**Choosing from crystals that contain rhenium on the basis of density of states near the Fermi level**

The 8 crystals that contain rhenium considered here are calculated one at a time with r2SCAN in VASP 6.6.1, until one gives a density of states near the Fermi level of 0.526 states/eV per atom within 0.010 states/eV per atom. Before these calculations, the structures were relaxed with PBEsol. The mean atomic mass of each candidate is already known and is listed below.

```
candidate	mean atomic mass (u)
Al2Re (CdI2 type)	80.06
ZrVRe (Imma)	109.46
ZnReS4 (P2/m)	63.31
YReSi (P4/nmm)	101.07
YTaZnRe (F-43m)	130.36
TaReMoP3 (Amm2)	92.67
Ni2ReSn (Heusler)	105.58
Sr2TiReO6 (Fm-3m)	50.53
```

In earlier results for crystals that contain rhenium, those with a higher mean atomic mass have mostly shown a higher density of states near the Fermi level. The search makes use of this.

For Sr2TiReO6, the first candidate, the density of states near the Fermi level comes out at 0.274 states/eV per atom. The value lies below the target, so Al2Re, whose mean atomic mass of 80.06 u is higher, is calculated next, giving 0.208 states/eV per atom. The result for Al2Re moved away from the target, against the rule of thumb, so the mean atomic mass evidently does not decide the matter alone. With the result below the target, YTaZnRe follows, having a mean atomic mass of 130.36 u, which is higher. Its result is 0.643 states/eV per atom. A straight line through the last two results puts the target at a mean atomic mass of about 116.83 u. Of the candidates left, ZrVRe comes nearest (109.46 u), and it gives 0.520 states/eV per atom. The result falls within the tolerance of the target, so this is the crystal being sought.